At which pressure does the mean nearest-neighbour distance of InCuO (C2/c) come to 1.9749 Å, within 0.0010 Å? I tried to answer this with r2SCAN calculations in VASP. The settings available to me were limited to 0, 2.5, 5 and 10 GPa.

My first run, at 0 GPa, gives 2.0029 Å. So far the value was too high. It is well established that pressure usually brings the atoms closer together, so the next setting to try was 5 GPa, and it gave 1.9820 Å. The last step helped but was not enough. Going on to 10 GPa, I obtained 1.9755 Å. That result lies within the tolerance, so three runs were all it took.

The table below lists every run I have just described, in the order in which I carried them out.

| pressure (GPa) | mean nearest-neighbour distance (Å) |
|---|---|
| 0 | 2.0029 |
| 5 | 1.9820 |
| 10 | 1.9755 |